### Finding the biaxial strain in the (001) plane that gives Cu2ZnSnSe4 (I-4) a target mean nearest-neighbour distance

Target: a mean nearest-neighbour distance of 2.3914 Å for Cu2ZnSnSe4 (I-4), within 0.0007 Å. Setting varied: biaxial strain in the (001) plane. Each run is calculated with PET-OMAD-S+D3(BJ) in UPET. Only the settings -0.75, 0, +0.75 and +1.5 % are supported for runs.

At -0.75 %, the first run yields 2.3856 Å. The result is too low, and because stretching a crystal usually moves its atoms apart, the search moves to +0.75 %. This run gives 2.3931 Å.

The target lies between the results at -0.75 % and +0.75 %, so the next run is at 0 %, between them. It gives 2.3894 Å. Between 0 % and +0.75 % the result passes the target of 2.3914 Å, but both values stay outside the tolerance and no further setting is available. The best result is 2.3931 Å, at +0.75 %. A straight line through the two results reaches the target at about +0.41 %.